Picking a crystal by band gap among crystals of space group Imm2

The question is which of 12 crystals of space group Imm2 has a band gap of 0.442 eV, within 0.100 eV. I calculated the band gap with RPBE in GPAW, one candidate at a time. Structural relaxation was done separately, with PBE, before any of these values were calculated. The mean atomic mass is already known for every candidate:

| candidate | mean atomic mass (u) |
|---|---|
| Ga3AsP2 | 57.7 |
| Cs2SnI4Br2 | 116.9 |
| Mg3Se2S | 43.8 |
| Si4Ge5Sn | 59.4 |
| Ga5AsP4 | 54.7 |
| GeSb2Te2Se2 | 104.2 |
| Al5AsP4 | 33.4 |
| In5AsP4 | 77.3 |
| HfTa3NbC5 | 87.4 |
| Mg3ZnO4 | 25.3 |
| Rb2SnI4Br2 | 106.3 |
| Ga3BiSbP | 95.1 |

Among crystals of space group Imm2, the earlier data show mean atomic mass and band gap mostly moving in opposite directions: a higher mean atomic mass usually means a smaller band gap. The choice of candidates follows that.

The first calculation is for In5AsP4. It gives 0.314 eV. Too low. Moving to a lower mean atomic mass, the next candidate is Si4Ge5Sn (59.4 u), which gives 0.350 eV. It's within the tolerance, so this is the one. Total: two runs.